# Finding the pressure that gives Si5Ge4Sn (R3m) a wanted volume per atom

Calculations with MACE-MPA-0 in MACE are used to determine the pressure at which the volume per atom of Si5Ge4Sn (R3m) comes to 21.799 Å³, within a tolerance of 0.050 Å³. The settings available for the runs are limited to 0, 1, 2 and 4 GPa.

Starting at 0 GPa, we obtain 22.887 Å³.
The result up to this point is too high. It is known that pressure lowers the volume per atom, so the setting has to be shifted accordingly, and with 2 GPa the calculation gives 22.312 Å³.
Drawing a straight line through the two latest results, we expect the target near 3.8 GPa. We therefore run at 4 GPa, the closest setting available, and obtain 21.810 Å³.
The result is close enough to the target value of 21.799 Å³ to fall within the tolerance, and the search is complete after three runs.